The aim was to find the pressure at which the minimum direct gap of Al3In3Sb4P2 (P3m1) reached 0.36 eV within 0.01 eV. This was determined from HSE06 calculations in VASP 6.6.1. Structural relaxation had been carried out beforehand with r2SCAN, and those structures were used without change. The grid of settings comprised 0, 0.5, 1 and 2 GPa only.

At 2 GPa, the initial calculation yielded 0.42 eV.

A value that was too high came from the first run, which used an extreme setting. The remaining settings all lay on one side, so 0.5 GPa was taken next, with a result of 0.32 eV.

A straight line through the last two runs reached the target at about 1.10 GPa. The nearest available setting was 1 GPa, which gave 0.36 eV.

The result met the target of 0.36 eV within the tolerance, so no further runs were made.